Strain along [100] under uniaxial stress and the maximum zone-centre phonon frequency without LO shift of NbAs (I4_1md): locating a target value

We want the maximum zone-centre phonon frequency without LO shift of NbAs (I4_1md) to be 282.19 cm⁻¹, within 0.50 cm⁻¹. The question is which strain along [100] under uniaxial stress gives this. Calculations with PET-OMat-S+D3(BJ) in UPET answer it. A calculation is possible at -1.5, 0, +1.5 and +3 %, but at no other setting.

We start at 0 %. The result is 288.34 cm⁻¹.

This is too high. One run does not show which way to go. So a second run is made at +1.5 %. It gives 285.59 cm⁻¹.

A straight line through the last two runs reaches the target at about +3.4 %. The nearest setting available is +3 %. It gives 282.01 cm⁻¹.

This is within the tolerance, so the search ends.